### The band gap on the k-point mesh across crystals of space group Ama2: finding a match

Here the question is which crystal among 12 crystals of space group Ama2 reaches a band gap on the k-point mesh of 0.61 eV, within 0.07 eV. We calculate the band gap on the k-point mesh candidate by candidate with r2SCAN in VASP 6.6.1. The structures entering these calculations come from an earlier relaxation with PBE+U. A gap below 0.1 eV counts as zero.

We can use the mean atomic mass, which is already known for all candidates, and which the table below lists.

```json
[
  {"candidate": "V3MnO4F4", "mean atomic mass (u)": 29.0},
  {"candidate": "Na2Ni2Si2O7", "mean atomic mass (u)": 25.5},
  {"candidate": "K2Co2Ge2O7", "mean atomic mass (u)": 34.9},
  {"candidate": "Tl2Ni2Si2O7", "mean atomic mass (u)": 53.4},
  {"candidate": "Mn2Ag2Si2O7", "mean atomic mass (u)": 38.0},
  {"candidate": "CaMnGe2O7", "mean atomic mass (u)": 32.0},
  {"candidate": "Cr2PbO4", "mean atomic mass (u)": 53.6},
  {"candidate": "Na2Co2Si2O7", "mean atomic mass (u)": 25.5},
  {"candidate": "V3CrO4F4", "mean atomic mass (u)": 28.7},
  {"candidate": "Ba3TiFe2O8", "mean atomic mass (u)": 50.0},
  {"candidate": "Ni2PbSb3O8", "mean atomic mass (u)": 58.4},
  {"candidate": "Mn2PbSb3O8", "mean atomic mass (u)": 57.9}
]
```

Among crystals of space group Ama2, earlier results show that the band gap on the k-point mesh is mostly smaller when the mean atomic mass is higher, which gives us a sensible order in which to test the candidates. As a first candidate we take Ni2PbSb3O8, which gives 0.00 eV. The result lies below the target. Following the rule of thumb, we pick a crystal whose mean atomic mass is lower, namely Tl2Ni2Si2O7 (53.4 u), and obtain 1.75 eV. A straight line through the last two results puts the target at a mean atomic mass of about 56.7 u. Nearest remaining: Mn2PbSb3O8 (57.9 u), which gives 0.57 eV. That makes this crystal the one sought, and no further candidates need to be checked.